## A search over the pressure for a target volume per atom of CaVO3 (cubic perovskite)

At which pressure does CaVO3 (cubic perovskite) attain a volume per atom of 10.2 Å³ within 0.1 Å³? I address this question with r2SCAN in VASP. The settings available to me were 3, 6, 9 and 12 GPa, and I have no results in between.

The initial run at 9 GPa gives a value of 10.4 Å³.
At this point my result was too high. It is known that pressure lowers the volume per atom, so the next setting I chose was 12 GPa, and it yielded 10.2 Å³.
This matches the target of 10.2 Å³ within the tolerance, so I stopped the search after two runs.